At what biaxial strain in the (001) plane does the mean nearest-neighbour distance of Ba2TiSnO6 (P4/mmm) reach 2.1635 Å, within 0.0020 Å? Calculations with r2SCAN in the unnamed plane-wave code are used to answer this. Calculations are available only at -1.6, -0.8, 0, +0.8 and +1.6 %.

At +1.6 %, the first run yields 2.1863 Å. It is known that stretching a crystal usually moves its atoms apart. With the value so far too high, the search moves to +0.8 %, which yields 2.1806 Å. Drawing a straight line through the last two results gives about -1.60 % for the target. We use -1.6 %, the nearest available setting, and obtain 2.1544 Å. The last two runs, joined by a straight line, point to about -0.77 %. At -0.8 %, the nearest available setting, the result is 2.1648 Å. The target is reached at -0.8 %, where the value is 2.1648 Å. In total, four runs were made.